### Finding the strain along [001] under uniaxial stress that gives SrTe (rock salt) the wanted band gap

To find the strain along [001] under uniaxial stress that gives SrTe (rock salt) a band gap of 1.768 eV (within 0.007 eV), I ran FLEUR with PBE at several settings. The calculations can only be done at -2.4, -1.2, 0, +1.2 and +2.4 %, so those are the values to pick from.

The first run, at 0 %, gave 1.788 eV. The value was too high. With one point I didn't know the direction, so I tried -2.4 %. That gave 1.718 eV.

A linear estimate from the last two runs puts the target near -0.7 %. I used -1.2 %, the closest setting available. The result was 1.755 eV. Neither -1.2 % nor 0 % is within the tolerance, though 1.768 eV lies between their results. They are neighbours, so nothing is left to try. The nearer one is -1.2 %, at 1.755 eV. A linear estimate gives about -0.7 %.

Here are all the runs, in the order I made them.

| strain (%) | band gap (eV) |
|---|---|
| 0 | 1.788 |
| -2.4 | 1.718 |
| -1.2 | 1.755 |